Among 14 films with (001) faces, we want one whose surface energy comes to 1.708 J/m², within 0.070 J/m². Calculations run one candidate at a time with MACE-MPA-0+D3(BJ) in MACE 0.3.16. From earlier calculations, the mean nearest-neighbour distance is already known for every candidate:

\begin{tabular}{lrrr}
\hline
candidate & crystal structure & film & mean nearest-neighbour distance (Å) \\
\hline
GdScO3(001) & Pnma & 5.4 Å & 2.06 \\
ZrPtSi(001) & Pnma & 3.8 Å & 2.55 \\
SnS2(001) & Fd-3m & 5.2 Å & 2.48 \\
Sb2O3(001) & Pccn & 10.8 Å & 2.02 \\
SiO2(001) & P4\_12\_12 & 21.1 Å & 1.61 \\
AgCl(001) & rock salt & 13.6 Å & 2.75 \\
Na2S(001) & Pnma & 8.3 Å & 2.70 \\
InS(001) & Pnnm & 3.9 Å & 2.55 \\
Al4GeO8(001) & C2/m & 22.7 Å & 1.80 \\
SiGeO4(001) & P2\_1/c & 7.0 Å & 1.71 \\
MgSiO3(001) & C2/c & 7.4 Å & 1.70 \\
GaBiO3(001) & C2/m & 20.7 Å & 2.04 \\
AgP2(001) & P2\_1/c & 3.6 Å & 2.25 \\
LiBeAs(001) & P4/nmm & 12.1 Å & 2.42 \\
\hline
\end{tabular}

In earlier results for films with (001) faces, the ones whose mean nearest-neighbour distance is larger mostly have a surface energy that is lower, so the mean nearest-neighbour distance is a useful guide here.

We start with LiBeAs(001), which gives a surface energy of 0.675 J/m². Below the target. Al4GeO8(001) has a smaller mean nearest-neighbour distance, 1.80 Å, and gives 1.644 J/m². That fits the target of 1.708 J/m², so this crystal is the answer.